Searching crystals with the bcc structure for a wanted Fermi velocity

Here we ask which of 10 crystals with the bcc structure comes within 0.400 ×10⁵ m/s of a Fermi velocity of 3.189 ×10⁵ m/s. Calculations with LDA in GPAW are run for one candidate after another.

Here are the values of mean nearest-neighbour distance for the candidates, known from earlier calculations.

<table>
<tr><th>candidate</th><th>mean nearest-neighbour distance (Å)</th></tr>
<tr><td>Mo</td><td>2.6899</td></tr>
<tr><td>Nb</td><td>2.8081</td></tr>
<tr><td>Au</td><td>2.7992</td></tr>
<tr><td>Co</td><td>2.3734</td></tr>
<tr><td>Pb</td><td>3.3378</td></tr>
<tr><td>Ag</td><td>2.7542</td></tr>
<tr><td>Fe</td><td>2.3878</td></tr>
<tr><td>Li</td><td>2.9198</td></tr>
<tr><td>Cu</td><td>2.4287</td></tr>
<tr><td>Ir</td><td>2.6455</td></tr>
</table>

We can use what earlier results tell us about crystals with the bcc structure. In these, the ones with a larger mean nearest-neighbour distance mostly also have a higher Fermi velocity, and this steers the search.

The first candidate is Fe, and its Fermi velocity comes out at 4.246 ×10⁵ m/s.

We are too high, which points to a crystal with a smaller mean nearest-neighbour distance. With 2.3734 Å, Co fits, and it gives 2.977 ×10⁵ m/s.

So this crystal is the one we were searching for, and we can stop here.